Share of S replaced by Se needed for a chosen mean nearest-neighbour distance in LiGaS2 (I-42d)

This search finds the share of S replaced by Se for which the mean nearest-neighbour distance of LiGaS2 (I-42d) equals 2.45 Å within 0.01 Å. Calculations: r2SCAN, the unnamed code. The search is limited to 0, 25, 50, 75 and 100 %. Runs at other settings are not possible.

We start at 50 %. The result is 2.36 Å.
The value is too low, but the direction is not yet known. A second run at 25 % gives 2.34 Å.
Wrong direction. We switch to the other side, at 100 %, and obtain 2.45 Å.
This is within the tolerance, so the search ends.